## Search among crystals of two elements for a target effective electron mass

Among 11 crystals of two elements, one with an effective electron mass of 0.359 mₑ, within 0.020 mₑ, was sought. Candidates were calculated one after another with rVV10 in the unnamed code.

Values of band gap for all candidates were available from earlier calculations and are tabulated below.

| candidate | band gap (eV) |
|---|---|
| CO2 (Pnma) | 6.29 |
| MgI2 (P4_2/nmc) | 2.93 |
| HgI2 (P4_2/nmc) | 0.78 |
| PbO (Pbcm) | 1.85 |
| CS2 (Pnma) | 2.57 |
| WSe2 (P6_3/mmc) | 0.92 |
| SiF4 (C2/c) | 7.46 |
| CsF (rock salt) | 5.12 |
| Sn2O3 (C2/m) | 0.86 |
| ZnI2 (P4_2/nmc) | 1.94 |
| MgCl2 (CdI2 type) | 5.11 |

Earlier data on crystals of two elements linked a larger band gap with a larger effective electron mass in most cases. This relation, limited to crystals of two elements, directed the search. First, HgI2 was calculated. Its effective electron mass came out as 0.146 mₑ. The result lay below the target. The next candidate, CS2, had a larger band gap (2.57 eV) and gave 1.308 mₑ. The last two results, joined by a straight line, pointed to a band gap of about 1.11 eV. Among the remaining crystals, WSe2 was closest at 0.92 eV, giving 0.516 mₑ. The result lay above the target. The next candidate, Sn2O3, had a smaller band gap (0.86 eV) and gave 0.340 mₑ. It matched 0.359 mₑ within the tolerance, which identified it as the crystal looked for. The search took four runs.